Calculations with r2SCAN, performed in GPAW, were used to establish at which biaxial strain in the (111) plane the volume per atom of SiSn (zinc blende) came to 27.5 Å³ within a tolerance of 0.1 Å³. No settings other than -0.75, 0, +0.75 and +1.5 % could be used for the runs.

The initial setting was 0 %, for which 27.2 Å³ was obtained. The current value was too low, and because stretching a crystal usually gives it more volume, the search turned to the side this implied. At +0.75 % the result was 27.5 Å³. The value was within the tolerance, so the search concluded after two runs.